Search over share of Sc replaced by In for a target mean nearest-neighbour distance of ScN (rock salt)

For ScN (rock salt), I searched for the share of Sc replaced by In that brings the mean nearest-neighbour distance to 2.24 Å ± 0.01 Å. All runs used r2SCAN in the unnamed plane-wave code. The available settings are limited to 0, 25, 50, 75 and 100 %, and I have no runs at any other value.

I started at 75 % and obtained 2.31 Å. The value is above the target. To find the direction, I tried 100 %, which gave 2.33 Å.

I reversed the direction after that step and ran 25 %. The result was 2.27 Å. The value moved the right way, but not enough. The next run, at 0 %, gave 2.25 Å. The result lies within the tolerance of the target, so no further runs are needed.